Using PBE+D3(BJ) in VASP, I looked for the pressure at which the lattice parameter c of MoSe2 (P6_3/mmc) equals 12.45 Å to within 0.02 Å. I could only run the calculations at 0, 1, 2 and 4 GPa, so the answer has to come from those settings.

I started at 1 GPa and got 12.57 Å. So far the value was too high. It is well established that pressure usually shortens the lattice parameters, so the next setting to try was 2 GPa, and it gave 12.46 Å. Since this is within the tolerance, there was no need for another run.